Using PBEsol in GPAW, we calculate the minimum direct gap of 12 crystals that contain aluminium one by one until a value of 0.54 eV, within 0.08 eV, is found.

The following table lists the volume per atom of the candidates, taken from earlier calculations.

| candidate | structure | volume per atom (Å³) |
|---|---|---|
| Al3InP4 | Amm2 | 21.619 |
| InAlN2 | Pmc2_1 | 12.759 |
| AlCuO2 | P6_3/mmc | 10.023 |
| ScAl3O6 | Cm | 10.365 |
| Al3GaSbAs3 | Ima2 | 24.423 |
| LaAlGaSb3 | P3m1 | 33.577 |
| Ga3AlAs4 | Pmm2 | 23.009 |
| Al3BiAs2 | I-4m2 | 25.653 |
| Al2Ga3Sb3As2 | Imm2 | 26.389 |
| NaAlHg2S4 | I-42m | 24.003 |
| SrAlGeH | P3m1 | 18.843 |
| Al2CS | P3m1 | 15.394 |

Earlier results for crystals that contain aluminium show that those with a larger volume per atom mostly have a smaller minimum direct gap. This guides the choice of candidates.

SrAlGeH is calculated first and gives a minimum direct gap of 1.30 eV.

The value is too high. We therefore turn to NaAlHg2S4, whose volume per atom is larger at 24.003 Å³, and obtain 1.10 eV.

Since the result exceeds the target, the next candidate has a larger volume per atom. This is Al2Ga3Sb3As2 (26.389 Å³), which gives 0.31 eV.

Linear estimation from the last two results points to a volume per atom of about 25.694 Å³. We take Al3BiAs2, whose volume per atom of 25.653 Å³ is the closest available, and obtain 0.58 eV.

Al3BiAs2 meets the target with 0.58 eV, after four runs.